At what share of Se replaced by S would the lattice parameter a of Hf3TeSe5 (single layer) reach 6.55 Å, within 0.01 Å? Calculations with PBE in VASP were used to find out. Only a fixed set of settings was available for the simulations: 0, 20, 60, 80 and 100 %.

Starting at 60 %, the calculation returned 6.47 Å. Since the result fell short and a single run said nothing about the direction, 80 % was tried next. It gave 6.44 Å.

A straight line through the last two runs reached the target at about 7 %. The nearest available setting was 0 %, which gave 6.59 Å. Drawing a straight line through the two latest results suggested about 21 %. The nearest setting, 20 %, gave 6.55 Å. The value was within the tolerance of the target, which ended the search after four runs.